The question here is at which biaxial strain in the (0001) plane the band gap of MgZnSn2O6 (R3) reaches 2.03 eV, within 0.01 eV. We'll answer it with PBEsol calculations in the unnamed code. The runs are limited to -1.5, -0.75, 0, +0.75 and +1.5 %, with nothing in between.

At 0 %, the result is 1.96 eV. That's too low, and from one run we can't tell which way to go, so we try +0.75 %. It gives 1.88 eV. A linear estimate based on the last two runs says about -0.66 %. The nearest setting we have is -0.75 %, giving 2.03 eV. This is close enough to 2.03 eV, within the tolerance, so the search is done after three runs.